## A search over strain along [1-100] under uniaxial stress for a target transverse strain of Mg2Cd3Ag3 (P-6m2)

The question here is which strain along [1-100] under uniaxial stress gives Mg2Cd3Ag3 (P-6m2) a transverse strain of 0.39 %, within 0.06 %. We calculate the transverse strain with PET-OMAD-S, using UPET. The calculations are possible at -1.6, -0.8, +0.8 and +1.6 % and at no other setting.

We start at +1.6 % and obtain −0.46 %. So far the result is too low. We know that a crystal that is stretched in one direction usually shrinks across it. This points to +0.8 %, which yields −0.22 %.

A linear estimate from the last two points puts the target at about −1.23 %. The closest setting available is −1.6 %, and it yields 0.51 %. Because one result at −1.6 % and one at +0.8 % enclose the target, we place the next run at −0.8 %, between them, which gives 0.23 %. The target of 0.39 % lies between the results for −1.6 % and −0.8 %, two neighbouring settings, but neither result falls within the tolerance. The closest is −1.6 %, with 0.51 %. A straight line between the two results reaches the target at about −1.26 %.